### Finding the share of In replaced by Al that gives GaIn2Te3 (C2/m) the wanted formation energy

Question: which share of In replaced by Al brings the formation energy of GaIn2Te3 (C2/m) to -0.2545 eV/atom, within 0.0020 eV/atom? We use PET-OMat-S calculations in UPET 0.3.1 to find out. Pick the setting from this list: 0, 25, 50, 75 and 100 %. Other values cannot be run.

At 0 %, the first run gives -0.2678 eV/atom. The first run used the setting at one end of the range, and its value is too low. Only settings on one side are left. The next run uses 25 %. It gives -0.2620 eV/atom. We draw a straight line through the last two results. It meets the target at about 57 %. We run at 50 %, the closest setting we have, and get -0.2553 eV/atom. That meets the target of -0.2545 eV/atom. No more runs are needed.